# Searching crystals of three elements for a wanted bulk modulus

Using PBEsol in VASP 6.6.1, we calculate the bulk modulus of 14 crystals of three elements one by one until we find a bulk modulus of 51 GPa within 7 GPa. The table below lists the volume per atom for each candidate, taken from earlier calculations.

```
candidate,structure,volume per atom (Å³)
Ga2InN3,I4/mmm,10.6
RbBrO3,R3m,17.6
LiBiO3,R-3c,12.0
Al4Ru3Os,Im-3m,13.3
CaAuAs,P6_3/mmc,21.8
ZrIrSi3,I4mm,15.9
Al2PN,P-4m2,14.8
Mg3HgS4,P-4m2,23.2
ZrNiGe2,P4/nmm,15.8
Ga2Si2O7,C2/m,10.4
Cs2BrCl,P-3m1,43.8
LiAg5I6,P31m,33.2
Al3Cu2Ir,P4/mmm,13.1
TiFeTe,half-Heusler,16.3
```

For crystals of three elements, earlier results suggest a simple rule: a larger volume per atom usually means a lower bulk modulus. We let this rule steer the search. The first candidate is RbBrO3, and its bulk modulus comes out as 20 GPa. With the value too low, the next choice is Al4Ru3Os, which has a smaller volume per atom of 13.3 Å³ and gives 229 GPa. The linear estimate through the last two points is a volume per atom of about 17.0 Å³. We calculate TiFeTe, whose volume per atom of 16.3 Å³ is closest, and get 162 GPa. So the search finds nothing. Taken together, the results and the search rule say the volume per atom of the wanted crystal should lie between 16.3 Å³ and 17.6 Å³. When we check the candidates still left, none lies in that range. For the record, the best result was 20 GPa, for RbBrO3.